The uniaxial stress of Ga2InAsP2 (Imm2) as a function of strain along [100] under uniaxial stress

Our task is to find the strain along [100] under uniaxial stress that brings the uniaxial stress of Ga2InAsP2 (Imm2) to 1.84 GPa, within 0.20 GPa. Each trial is a calculation with PBEsol, run in VASP 6.6.1. Not every setting can be computed. The runs are limited to -2.4, -1.2, +1.2 and +2.4 %.

At +1.2 %, the starting point, the value comes out as 1.27 GPa. Here the result is too low. Since more stretching needs more tensile stress, we can tell where to look rather than guess. The next run uses +2.4 %, and it yields 2.46 GPa. The settings +1.2 % and +2.4 % are neighbours, and the target of 1.84 GPa lies between their results. Neither result is within the tolerance, though. The closest is +1.2 %, with 1.27 GPa. A straight line between the two results reaches the target at about +1.8 %.